**Crystals that contain bismuth: locating a crystal with a chosen formation energy**

We search 12 crystals that contain bismuth for a formation energy of -0.8178 eV/atom. The tolerance is 0.0400 eV/atom. Candidates are calculated one after the other with PET-MAD-S 1.6+D3(BJ) in UPET.

Below, each candidate appears with its known mean atomic mass.

```
candidate            mean atomic mass (u)
Bi5SbTe6 (P3m1)                    161.02
Bi2Sb4Te3Se6 (C2/m)                117.44
Bi3SbTe3Se3 (R3m)                  136.84
AlBiTeSe2 (R3m)                    104.30
GeBiTe3 (P-31m)                    132.88
BiSb2AsTe5Se (Cm)                  124.44
Bi2Sb2Te5S (C2/m)                  133.15
BiTeF (P6_3mc)                     118.53
CaBiS2F (P4/nmm)                    66.44
Bi2S2BrCl (Pmn2_1)                  99.57
Bi2TeSe2 (R-3m)                    140.70
BiSb3Te2Se4 (Cm)                   114.53
```

Earlier results for crystals that contain bismuth show that a higher mean atomic mass mostly goes with a higher formation energy. This guides the choice.

The first candidate is Bi2Sb2Te5S. Its formation energy comes out at -0.2423 eV/atom. Since the value is too high, we try AlBiTeSe2. Its mean atomic mass of 104.30 u is lower. The result is -0.5139 eV/atom. The last two results suggest, by a linear estimate, a mean atomic mass of about 72.02 u. CaBiS2F is closest among those left, at 66.44 u. It yields -2.0581 eV/atom. A straight line gives about 96.85 u for the mean atomic mass. Among the remaining crystals, Bi2S2BrCl (99.57 u) is nearest. The result is -0.8402 eV/atom. This is the crystal sought. In total, four runs were made.